Finding the biaxial strain in the (0001) plane at which Ga3AsP2 (P3m1) reaches a set density

The task is to find the biaxial strain in the (0001) plane at which Ga3AsP2 (P3m1) has a density of 4.68 g/cm³, within 0.01 g/cm³. The runs use PET-OMAD-S in UPET 0.3.1. Runs can be done only at -2.25, -1.5, -0.75 and 0 %.

A first calculation at -2.25 % yields 4.73 g/cm³. Known from physics: stretching a crystal usually lowers its density. With the current value too high, the search moves to -0.75 % and obtains 4.63 g/cm³. By a linear estimate from the last two runs, the target lies near -1.50 %. The closest setting available, -1.5 %, gives 4.68 g/cm³. This is within the tolerance, so the search ends here.